Among 9 crystals that contain vanadium, which one has a quasiparticle mass enhancement of 1.180, within 0.010? Calculations with PBEsol+DMFT in w2dynamics check one candidate at a time. The geometries used here were relaxed with another method, r2SCAN. The calculations assume a paramagnet at 600 K.

The table below gives the maximum instantaneous d-shell moment for each candidate. The values come from earlier calculations.

\begin{tabular}{lrr}
\hline
candidate & structure & max. instantaneous moment of a d shell (μB) \\
\hline
VO & P-62m & 2.224 \\
VCu3 & P4/mmm & 2.008 \\
V2GaC & P6\_3/mmc & 1.794 \\
VPd2 & Immm & 2.100 \\
HfTaVC3 & Imm2 & 1.776 \\
HfTaV2Ge2 & P4mm & 1.820 \\
V2C & CdI2 type & 1.770 \\
Ta2V & I4/mmm & 1.889 \\
V3CN2 & Immm & 1.756 \\
\hline
\end{tabular}

Earlier results for crystals that contain vanadium show that a larger maximum instantaneous d-shell moment mostly goes with a larger quasiparticle mass enhancement. We use this to choose. Start with VCu3. The result is 1.328. That is too high. So a crystal with a smaller maximum instantaneous d-shell moment is next: Ta2V, with 1.889 μB. It gives 1.212. Draw a straight line through the last two results. It meets the target at a maximum instantaneous d-shell moment of about 1.856 μB. So we try HfTaV2Ge2, whose maximum instantaneous d-shell moment is 1.820 μB. It gives 1.134. Result: no crystal found. The runs so far and the search rule place the maximum instantaneous d-shell moment between 1.820 μB and 1.889 μB. No untried candidate lies in that range. The closest value came from Ta2V, with 1.212.